# Locating a wanted band gap among crystals that contain cadmium

This section seeks, among 10 crystals that contain cadmium, a crystal whose band gap equals 0.248 eV to within 0.040 eV, with each candidate calculated in turn using PBE as implemented in Quantum ESPRESSO 7.5.

For each of the candidates, the formation energy is known from previous calculations, as summarised in the table that follows.

| candidate | formation energy (eV/atom) |
|---|---|
| ZnCdSn2Sb4 (Aem2) | -0.033 |
| Sr2Cd5Ni5 (P-6m2) | -0.056 |
| Zn2Cd2Te3Se (R3m) | -0.488 |
| Cd5HgTe6 (C2/m) | -0.244 |
| Cd3TeSeS (P3m1) | -0.539 |
| Nb2Cd2O7 (Fd-3m) | -2.109 |
| Cd3Hg3Se2S4 (P3m1) | -0.385 |
| Mg3Cd2TeS4 (R3m) | -1.018 |
| MgCdO2 (P3m1) | -1.753 |
| ZnCdSn4O6 (Cm) | -1.173 |

The choice of candidates is guided by earlier results for crystals that contain cadmium, in which the band gap is mostly smaller where the formation energy is higher.

The search opens with Cd3Hg3Se2S4, for which the band gap comes to 0.000 eV. Since this is too low, a crystal with a lower formation energy is taken next: Cd3TeSeS, with a formation energy of -0.539 eV/atom, which gives 0.000 eV. Because the value is below the target, Mg3Cd2TeS4 is tried next, since its formation energy of -1.018 eV/atom is lower. It returns 0.368 eV. Across the three runs carried out, no crystal met the requirement. The guiding rule and the values already obtained indicate that the desired formation energy should lie between -1.018 eV/atom and -0.539 eV/atom, and because none of the untried candidates falls inside these bounds, the search was brought to an end. The nearest value was found for Mg3Cd2TeS4, namely 0.368 eV.